## Tuning the mean nearest-neighbour distance of YNbO4 (Cmmm) by pressure

For YNbO4 (Cmmm), the pressure is varied until the mean nearest-neighbour distance is within 0.0007 Å of 2.0374 Å. The runs use MACE-MPA-0 in MACE. Results can be obtained for 0, 1.5, 3 and 4.5 GPa, and for no setting in between or beyond.

The initial run is at 0 GPa. It gives 2.0503 Å. The next run uses 1.5 GPa and gives 2.0458 Å. It was chosen because the value so far is too high and pressure usually brings the atoms closer together. A straight line through the last two runs reaches the target at about 4.3 GPa. The nearest available setting is 4.5 GPa, which gives 2.0372 Å. This is within the tolerance, and the search ends here.